Find the share of S replaced by Se for which the lattice parameter a of WMoS4 (single layer) is 3.1232 Å, to within 0.0090 Å. The lattice parameter a comes from Stillinger-Weber calculations in LAMMPS. The available settings are 0, 12.5, 62.5, 75 and 100 %. There are no runs at any other setting.

Starting point: 100 %, which gives 3.2992 Å. Too high at an extreme setting means the search can only move one way. The next run uses 75 % and returns 3.2582 Å. The last step helped but fell short, so 12.5 % next. It gives 3.1461 Å. Same direction, one step further: 0 %, with 3.1229 Å. Inside the tolerance. The search finishes after four runs. Interpolated between the runs, the setting for exactly 3.1232 Å is about 0.2 %.